Search among crystals of space group Cmmm for a specified value of the formation energy

A formation energy of -1.9288 eV/atom, within 0.0800 eV/atom, is sought among 13 crystals of space group Cmmm. For this purpose, the candidates are calculated individually with the unnamed code at the PBEsol level.

The following table lists the mean nearest-neighbour distance of the candidates as determined in earlier calculations.

| candidate | mean nearest-neighbour distance (Å) |
|---|---|
| TaW3 | 2.7260 |
| Cd2SnPbS4 | 2.7828 |
| NbFeO4 | 1.9795 |
| NbW | 2.7688 |
| LuGaB4 | 1.9519 |
| Al7Cu | 2.7495 |
| TaNbO5 | 1.9050 |
| ZrTa | 2.9114 |
| BaSrO4 | 1.8509 |
| Y2AlGaNi8 | 2.4813 |
| TaMo3 | 2.7028 |
| BaCu3O4 | 2.0213 |
| Al2In2SbAs2P | 2.6947 |

Earlier results for crystals of space group Cmmm show that those with a larger mean nearest-neighbour distance mostly have a higher formation energy. This was used to guide the choice of candidates. For LuGaB4, the first candidate, the formation energy is calculated to be -0.3104 eV/atom. With the result above the target, BaSrO4 is selected next for its smaller mean nearest-neighbour distance of 1.8509 Å. This yields -1.9524 eV/atom. This is within the tolerance of the target, -1.9288 eV/atom, and this crystal is therefore identified as the one sought. The search ended after two runs.